Biaxial strain in the (001) plane as a means of setting the density of SnO2 (P4_2/mnm)

Using VASP at the PBEsol level, we search for the biaxial strain in the (001) plane at which SnO2 (P4_2/mnm) attains a density of 6.646 g/cm³, to within 0.010 g/cm³. The settings considered here are limited to -1, 0, +1 and +2 %.

A first run is performed at 0 % and gives 6.830 g/cm³. The result to date is too high. It is established that stretching a crystal usually lowers its density, so the search continues with +2 %, for which a value of 6.652 g/cm³ is obtained. This value meets the target within the tolerance, and no further calculations are required.